For HfSiC2 (P6_3mc), we seek the biaxial strain in the (0001) plane that brings the minimum direct gap to 2.314 eV, allowing a deviation of 0.005 eV. The values come from GPAW calculations with GLLB-SC. For the structures themselves, a prior relaxation with PBE was used. Calculations are available at 0, +0.5, +1 and +1.5 % and at no other settings.

Starting at 0 % gives a value of 2.246 eV. Since the first run sat at a limit of the range and undershot, the remaining candidates all lie on one side. Of these, +1 % comes next, with a result of 2.315 eV. Since this falls within the tolerance, the search is complete. An interpolation between the runs places the exact value of 2.314 eV at about +0.986 %.